Starting from 8 crystals of space group I-4, candidates were calculated one by one with GFN1-xTB in tblite to find one with a shear modulus of 60.80 GPa, within 4.00 GPa. Before the search, the mean nearest-neighbour distance of each candidate was already known from earlier calculations:

| candidate | mean nearest-neighbour distance (Å) |
|---|---|
| Al4GaAsP4 | 2.40 |
| Si9Sn | 2.43 |
| In5SbP4 | 2.60 |
| Al5SbP4 | 2.39 |
| Si4PbC5 | 1.96 |
| Al4GaAs4P | 2.40 |
| Si4GePbN8 | 1.79 |
| Si4SnC5 | 1.93 |

Candidates were chosen using a trend seen in earlier results for crystals of space group I-4, where a larger mean nearest-neighbour distance mostly came with a lower shear modulus.

The search began with Al5SbP4, whose shear modulus came out as 33.92 GPa. Since the value was too low, Si4SnC5 was calculated next, as its mean nearest-neighbour distance of 1.93 Å was smaller. The result was 120.29 GPa. Since the value was too high, Si4PbC5 was calculated next, as its mean nearest-neighbour distance of 1.96 Å was larger. The result was 118.47 GPa. The search closed without a result. From the values obtained and the rule that guided the choice of candidates, the mean nearest-neighbour distance sought lay between 1.96 Å and 2.39 Å. Of the candidates still untried, none fell between these limits. Among the crystals computed, Al5SbP4 was closest, at 33.92 GPa.